Screening crystals that contain barium for a chosen refractive index

The task: find which of 12 crystals that contain barium reaches a refractive index of 2.442, within 0.020, calculating one candidate at a time with PBEsol in the unnamed plane-wave code. The minimum direct gap of the candidates, taken from earlier calculations, is listed below.

| candidate | structure | minimum direct gap (eV) |
|---|---|---|
| BaSrO2 | P4/mmm | 2.06 |
| BaTiO3 | P4mm | 2.22 |
| Ba3HfTi2O9 | P-3m1 | 2.31 |
| BaI2 | Pnma | 3.15 |
| Ba2Ti3PbO9 | P-3m1 | 2.09 |
| BaTiO3 | R-3 | 3.63 |
| BaWS4 | I4_1/a | 1.46 |
| BaSe | rock salt | 2.03 |
| BaNa2SiS4 | I-42m | 2.84 |
| Ba4Ta2O9 | P6_3/m | 4.14 |
| Ba2GeO4 | I4/mmm | 2.96 |
| BaNa2SiSe4 | I-42m | 2.18 |

In earlier results for crystals that contain barium, minimum direct gap and refractive index mostly move in opposite directions, a larger minimum direct gap coming with lower values of refractive index. The next candidate is chosen accordingly.

1. The search starts with BaTiO3 (P4mm): 2.491.
2. This is above the target. A candidate with a larger minimum direct gap should help, and Ba3HfTi2O9 has one, at 2.31 eV. Its result is 2.433.

This crystal is the one looked for, found after two runs.